The question is at which share of As replaced by P the density of GaAlAs2 (Pmc2_1) reaches 3.626 g/cm³, within 0.060 g/cm³. Calculations with PBEsol in VASP answer it. Calculations can be performed at 0, 25, 50, 75 and 100 % and at no other setting.

Run 1: 50 %. Result: 3.913 g/cm³. This value is too high. One run does not show which way to go. A second run is therefore made at 100 %. It gives 3.247 g/cm³.

By a straight line through the last two points, the target lies near 72 %. 75 % is the nearest setting available. It yields 3.591 g/cm³. The tolerance is met. The search concludes with three runs in total.